# Finding the biaxial strain in the (001) plane that gives SnS2 (Fd-3m) a chosen volume per atom

For SnS2 (Fd-3m), which biaxial strain in the (001) plane gives a volume per atom of 24.9 Å³, within 0.1 Å³? We answer this with calculations in UPET, using PET-OMat-S. Runs are possible at 0, +0.75, +1.5 and +2.25 % and at no other settings.

The first run, at 0 %, gives 24.2 Å³.

The current value is too low. It is known that stretching a crystal usually gives it more volume, so the appropriate next step is +0.75 %, for which the value is 24.4 Å³.

A straight line through the last two runs reaches the target at about +2.63 %. The nearest available setting is +2.25 %, which gives 24.9 Å³.

Since this is close enough to 24.9 Å³, the search ends at this point.